## Finding the biaxial strain in the (110) plane that gives SrNiCuAs2 (I-4m2) a chosen volume per atom

We want the volume per atom of SrNiCuAs2 (I-4m2) to come to 18.48 Å³, give or take 0.02 Å³, by changing the biaxial strain in the (110) plane. Each run is a calculation with PET-OMat-S in UPET. Only the following settings are available for runs: 0, +0.75, +1.5 and +2.25 %.

We begin at 0 % and obtain 18.33 Å³. Here stretching a crystal usually gives it more volume. With the value so far too low, that places the next run at +1.5 %, and the result there is 18.63 Å³. Drawing a straight line through the last two results, we expect the target near +0.75 %. We run at +0.75 %, the closest setting available, and obtain 18.48 Å³. We have reached the target of 18.48 Å³ within the tolerance, which ends the search.